Using VASP with PBE, we search for the biaxial strain in the (001) plane at which the density of Ta2ZnSn (Pmmm) equals 12.60 g/cm³ within 0.02 g/cm³. The runs are restricted to -0.8, 0, +0.8 and +1.6 %, and no other settings can be used.

The first calculation is made at 0 % and gives 12.47 g/cm³. The value so far is too low. Since stretching a crystal usually lowers its density, the next setting should be -0.8 %, which gives 12.61 g/cm³. The target of 12.60 g/cm³ is met within the tolerance, and the search ends here.